### Reaching a target lattice parameter b in Mg4SiSnO8 (P2/m) by adjusting the pressure

The target is a lattice parameter b of 2.957 Å for Mg4SiSnO8 (P2/m), with a tolerance of 0.003 Å. Runs with rigid-ion Morse in LAMMPS are made at different values of the pressure until it is met. The accessible settings are limited to 0, 3, 6 and 12 GPa.

Starting at 3 GPa, the calculation returns 2.975 Å. The value so far is too high. It is known that pressure usually shortens the lattice parameters. The next run therefore uses 12 GPa, which gives 2.930 Å. A straight line through the last two runs reaches the target at about 6.6 GPa. The nearest available setting is 6 GPa, which gives 2.958 Å. With this value the target is reached within the tolerance. The search is complete.

The following table summarizes every run in chronological order.

| pressure (GPa) | b (Å) |
|---|---|
| 3 | 2.975 |
| 12 | 2.930 |
| 6 | 2.958 |